Goal: a maximum zone-centre phonon frequency without LO shift of 368 cm⁻¹ for GaAlAs2 (R3m), within 1 cm⁻¹, by choice of strain along [0001] under uniaxial stress. The runs are done with LDA in VASP. The calculations can be set up for the following settings and no others: -2.25, -1.5, -0.75 and 0 %.

A first run at 0 % returns 364 cm⁻¹. The first result, taken at an end of the range, was too low. This leaves only one direction open. Running with -0.75 % gives 368 cm⁻¹. The result lies within the tolerance, and the target of 368 cm⁻¹ is met after two runs.